**On the strain along [100] under uniaxial stress required for a given mean nearest-neighbour distance in Si3Sn (P-4m2)**

This page records a search for the strain along [100] under uniaxial stress that brings the mean nearest-neighbour distance of Si3Sn (P-4m2) to 2.450 Å (tolerance 0.001 Å), using GFN1-xTB as implemented in tblite 0.8.0. Results can be obtained at -2.4, -1.6, -0.8 and 0 %, but not at intermediate or further settings.

The search begins at 0 %, where the result is 2.452 Å. So far the value is too high. It is known that stretching a crystal usually moves its atoms apart. The search therefore continues with −1.6 %, and the result is 2.446 Å. Fitting a straight line to the two most recent points suggests about −0.53 %. The closest setting that can be used is −0.8 %, where the result is 2.449 Å. The result is within the tolerance, so no further runs are needed. The search required three runs in total.